For TiTaNbN3 (P3m1), the aim is to find the pressure at which the mean nearest-neighbour distance comes to 2.1181 Å within 0.0020 Å. Calculations with PET-OMAD-S, carried out in UPET, settle the matter. At our disposal are runs at the settings 0, 5, 10 and 20 GPa and at no others, and it is within this set that the answer has to be found.

Starting at 0 GPa, one obtains 2.1406 Å. It is known that pressure usually brings the atoms closer together. With the current value too high, this fixes the side on which the search must continue, and the run with 10 GPa returned 2.1178 Å. That is close enough to 2.1181 Å, so no further run is needed.